### Adjusting the strain along [0001] under uniaxial stress to bring Cd4TeSeS2 (P3m1) to a target mean nearest-neighbour distance

Cd4TeSeS2 (P3m1): which strain along [0001] under uniaxial stress gives a mean nearest-neighbour distance of 2.568 Å, to within 0.001 Å? Calculations with LDA in CP2K should answer this. Possible settings for the runs: -3, -2, -1 and 0 % only.

At 0 % the result is 2.572 Å. −2 % next, because the value is too high and stretching a crystal usually moves its atoms apart. Result: 2.564 Å. The last two runs, joined by a straight line, meet the target at roughly −1.0 %. Using −1 %, the nearest available, gives 2.568 Å. Inside the tolerance, so search finished. Total: three runs.

The runs, tabulated in the order they were performed:

```
strain (%)	mean nearest-neighbour distance (Å)
0	2.572
-2	2.564
-1	2.568
```